**Which biaxial strain in the (010) plane gives Al2InN3 (Cm) the wanted volume per atom**

The aim was to find the biaxial strain in the (010) plane at which the volume per atom of Al2InN3 (Cm) reached 12.639 Å³, within 0.030 Å³. Calculations with SevenNet-l3i5 in SevenNet were used. Runs were possible only at 0, +1, +2 and +3 %.

At 0 %, the first run gave 12.308 Å³. The last value came out too low. As stretching a crystal usually gives it more volume, the appropriate side was clear, and +2 % produced 12.635 Å³. The result fell inside the tolerance, so no further runs were made. The search took two runs.